Task for Ti2O (CdI2 type): tune the pressure until the c-axis Drude plasma energy hits 4.738 eV, within 0.005 eV. All runs use PBEsol in VASP. The setup allows runs at 0, 2, 4 and 6 GPa and at no other settings.

We start at 0 GPa and get 4.661 eV. At the extreme setting tried first, the value is too low, so only one direction is open. The next run takes 4 GPa and returns 4.737 eV. The result falls within the tolerance, and the search ends.